**Search for a target substitution energy among iodine-doped crystals**

The question is which of 14 iodine-doped crystals has a substitution energy of 1.12 eV, within 0.09 eV. The substitution energy is calculated with r2SCAN+D3(BJ) in the unnamed plane-wave code, one candidate at a time.

For each candidate, the distance to the site's neighbours had already been calculated. These values are as follows.

```
candidate,crystal structure,defect,mean distance to neighbours (Å)
BiSb3Te6,P1,"I-doped, cell of 30 atoms",3.34
PtTe2,CdI2 type,"I-doped, cell of 27 atoms",2.85
Bi2Te2S,R-3m,"I-doped, cell of 35 atoms",3.24
Hf3Te4S2,P3m1,"I-doped, cell of 36 atoms",2.94
Zr3Te2,I4/mmm,"I-doped, cell of 25 atoms",3.00
SnSeS,P2/m,"I-doped, cell of 24 atoms",3.04
W4Se7S,Pm,"I-doped, cell of 24 atoms",2.79
TaS2,P6_3/mmc,"I-doped, cell of 24 atoms",2.85
BiSb3Te5Se,R3m,"I-doped, cell of 40 atoms",3.22
MoS2,R3m,"I-doped, cell of 48 atoms",2.77
Hf2TeSeS2,P3m1,"I-doped, cell of 24 atoms",2.93
GaInTeSe,R3m,"I-doped, cell of 28 atoms",2.84
NbW2Se2S4,Cm,"I-doped, cell of 27 atoms",2.71
Bi3Te2S,P-3m1,"I-doped, cell of 36 atoms",3.24
```

Among iodine-doped crystals, a larger distance to the site's neighbours has in earlier results mostly gone with a lower substitution energy, which served as a guide in choosing the next candidate.

Starting with I-doped Bi2Te2S, the calculation gives a substitution energy of 0.10 eV. The result lies below the target, and the search moves to a smaller distance to the site's neighbours. For I-doped Zr3Te2 (3.00 Å) the calculation yields 0.41 eV. The value being too low, the search turns to I-doped GaInTeSe, which has a smaller distance to the site's neighbours (2.84 Å). Its calculated value is 1.07 eV. Its result meets the target of 1.12 eV within the tolerance, which identifies it as the crystal sought.